Sought is a crystal among 9 crystals of space group P2/m that contain sulfur whose density is 6.73 g/cm³ (within 0.10 g/cm³). Candidates are calculated one after the other with PET-OMAD-S, using UPET. The mean atomic mass is already known for each candidate and is listed below.

| candidate | mean atomic mass (u) |
|---|---|
| Cd2Sn4Se3S3 | 86.06 |
| Li2ScNbS4 | 35.00 |
| NaScTeS | 56.90 |
| Mg2ZnGe3S6 | 43.69 |
| MgSnPb4S6 | 97.01 |
| PtSnTe2S2 | 105.52 |
| Cd8Se5S3 | 86.89 |
| MgSnPb4Se4S2 | 112.65 |
| Mg4TeSe2S | 51.85 |

Previous calculations on crystals of space group P2/m that contain sulfur mostly show a higher density for those with a higher mean atomic mass. The search was guided accordingly.

For Mg2ZnGe3S6, the first candidate, a density of 4.04 g/cm³ is calculated.

Since the value is too low, a higher mean atomic mass is looked for. MgSnPb4S6 (97.01 u) is chosen and gives 6.71 g/cm³.

Since the result lies within the tolerance of the target, the search among the crystals is ended here, after two runs.